# Finding the strain along [0001] under uniaxial stress that gives K4CdP2 (R-3m) the wanted minimum direct gap

The goal is a minimum direct gap of 1.091 eV for K4CdP2 (R-3m), within 0.005 eV. We vary the strain along [0001] under uniaxial stress and calculate each setting with revPBE+D3(BJ) in GPAW 26.7.0. Only 0, +1, +2 and +3 % are available as settings for the runs.

We begin with 0 %, which gives 1.194 eV.
Our first run sits at an extreme setting, and its value comes out too high. Only settings on one side remain, so we try +1 % next, which gives 1.163 eV.
From the last two runs, a linear estimate gives about +3.3 %. The nearest setting we can use is +3 %, and it gives 1.094 eV.
The result falls within the tolerance, and we stop after three runs.

The following table collects the runs described above in the order in which they were carried out.

| strain (%) | minimum direct gap (eV) |
|---|---|
| 0 | 1.194 |
| 1 | 1.163 |
| 3 | 1.094 |